Calculations with HSE12s in VASP determine at which biaxial strain in its plane the electron affinity of MgCl2 (single layer) comes to 1.82 eV within 0.01 eV. The available settings are limited to -0.5, 0, +0.5 and +1 %.

A first run at +0.5 % gives a value of 1.78 eV.
Since one run alone does not reveal the direction and the value is too low, we try -0.5 % next and obtain 1.68 eV.
A straight line through the last two runs reaches the target at about +0.90 %. The nearest available setting is +1 %, which gives 1.83 eV.
The search therefore ends after three runs, since the result falls within the tolerance.